## Uniaxial strain along z as a control on the pressure of Ta (bcc)

The aim here is to find the uniaxial strain along z at which Ta (bcc) attains a pressure of −5.1 GPa, to within 0.4 GPa. The pressure is computed with LDA in the unnamed plane-wave code. It should be kept in mind that the calculations were restricted to -3, -2.5, -1.5, +0.5, +1, +1.5, +2, +2.5 and +3 %.

The search opens with a run at −2.5 %, which gives 5.8 GPa. The current value is too high, and the physics offers a clear guide here: stretching a crystal lowers the pressure in it. Following this, the search turns to +1.5 %, where the value is −3.1 GPa.

A linear estimate from the last two results places the target near +2.40 %. We therefore run at +2.5 %, the closest available setting, and obtain −5.1 GPa. That result is close enough to the target, so no further runs are needed. In total the search took three runs.

The following table summarizes each of the runs described above, in order of execution.

\begin{tabular}{lr}
\hline
strain (\%) & pressure (GPa) \\
\hline
-2.5 & 5.8 \\
1.5 & -3.1 \\
2.5 & -5.1 \\
\hline
\end{tabular}